# Strain along [010] under uniaxial stress as a route to a target effective electron mass in BaTiO3 (Amm2)

Calculations with PBEsol in SIESTA are used to find the strain along [010] under uniaxial stress at which BaTiO3 (Amm2) has an effective electron mass of 0.68 mₑ. A deviation of up to 0.01 mₑ is accepted. The search is limited to the settings 0, +1, +2 and +3 %, since runs are possible there and nowhere else.

The search starts at 0 %. The result is 0.66 mₑ.

The result of the first run, taken at an end of the available settings, is too low. This leaves the settings on one side only. With +1 %, the calculation gives 0.69 mₑ.

That lies within the tolerance around the target of 0.68 mₑ. The search stops here.